Among 12 films with (11-20) faces, a crystal is sought whose electron affinity equals 4.13 eV to within 0.10 eV. Candidates are calculated one after the other with LDA in VASP. The band gap of each candidate is known from earlier calculations and is listed below.

\begin{tabular}{lrrr}
\hline
candidate & crystal structure & film & band gap (eV) \\
\hline
CaZrO3(11-20) & P3m1 & 5.3 Å & 3.478 \\
MgGeO3(11-20) & R-3 & 4.9 Å & 2.716 \\
GeSn2C(11-20) & R3m & 5.8 Å & 0.172 \\
YSc2AlN4(11-20) & R3m & 6.3 Å & 1.133 \\
RbLaF4(11-20) & R-3m & 4.2 Å & 6.066 \\
Hg2TeS(11-20) & R3m & 4.3 Å & 1.229 \\
In3AsP2(11-20) & P3m1 & 6.2 Å & 0.385 \\
Zn2TeSe(11-20) & P3m1 & 4.1 Å & 2.688 \\
GaInN2(11-20) & – & 8 Å, In at the surface & 0.784 \\
ScGaN2(11-20) & R-3m & 7.7 Å & 0.749 \\
CdPbTeSe(11-20) & R3m & 8.5 Å & 0.826 \\
MgHgSe2(11-20) & P3m1 & 8.5 Å & 1.432 \\
\hline
\end{tabular}

Within films with (11-20) faces, earlier results show a smaller electron affinity mostly accompanying a larger band gap, which guides the selection.

For YSc2AlN4(11-20), the first candidate, the calculated electron affinity is 2.59 eV.

This is too low, so a crystal with a smaller band gap is taken next: GeSn2C(11-20), whose band gap is 0.172 eV. It gives 4.41 eV.

A straight line through the last two results puts the target at a band gap of about 0.320 eV. In3AsP2(11-20) comes nearest among those left, at 0.385 eV. It gives 4.89 eV.

The result for In3AsP2(11-20) does not follow the rule of thumb, as it moved away from the target. The band gap is therefore not all that matters, and the search is continued. As the value exceeds the target, the next candidate is chosen with a larger band gap. This is CdPbTeSe(11-20) (0.826 eV), which yields 4.10 eV.

This crystal is therefore the one sought, and the search ends.